The elastic constant C12 was to come to 156.8 GPa, within 6.0 GPa, for one of 14 crystals of the WC type. The candidates were calculated singly with MACE-MPA-0 in MACE.

The candidates, with their volume per atom from earlier calculations, were as follows.

```
candidate	volume per atom (Å³)
NbCu	15.83
FePd	14.11
NbC	11.76
NbP	15.50
TaN	10.86
TaC	11.60
HfFe	16.53
CrC	8.18
CoCu	11.44
CoAg	14.73
WP	14.38
TaCu	15.23
ErLu	29.83
CoRh	12.89
```

Among crystals of the WC type, earlier results had shown that the elastic constant C12 was mostly lower where the volume per atom was larger. The candidates were picked with this in mind.

1. For CoCu, the first candidate, the elastic constant C12 came out as 175.1 GPa.
2. Since the value exceeded the target, CoRh, with its larger volume per atom of 12.89 Å³, was taken next, giving 157.2 GPa.

This was the crystal that was sought, and the search stopped after two runs.